Which of 10 crystals of space group I-42d that contain tellurium has a lattice parameter c of 12.9164 Å, within 0.1000 Å? We calculate the lattice parameter c with LDA in SIESTA, one candidate at a time. The following table shows the known mean atomic mass of each candidate.

```
candidate  mean atomic mass (u)
NaGaTe2                   86.98
AlAgTe2                   97.51
AgInTe2                  119.47
HgCdTe2                  142.05
LiGaTe2                   82.97
MgCdTe2                   97.98
InCuTe2                  108.39
Mg2TeS                    52.07
NaAlTe2                   76.29
TlCuTe2                  130.78
```

Earlier results for crystals of space group I-42d that contain tellurium show that those with a higher mean atomic mass mostly have a larger lattice parameter c. We use this to guide the choice of the next candidate.

We begin with AlAgTe2. Its lattice parameter c comes out as 12.0286 Å.

That is too low. Moving to a higher mean atomic mass, we take AgInTe2, whose mean atomic mass is 119.47 u. Its result is 12.6657 Å.

The linear estimate from the last two results is a mean atomic mass of about 128.11 u. The closest remaining candidate is TlCuTe2, with 130.78 u, and it yields 12.5425 Å.

For TlCuTe2, the value moved away from the target, contrary to the rule of thumb. This shows that the mean atomic mass does not decide everything, and we continue. Since the result is below the target, we look for a higher mean atomic mass. HgCdTe2, at 142.05 u, gives 12.9161 Å.

The search ends here, as this crystal matches what we were looking for.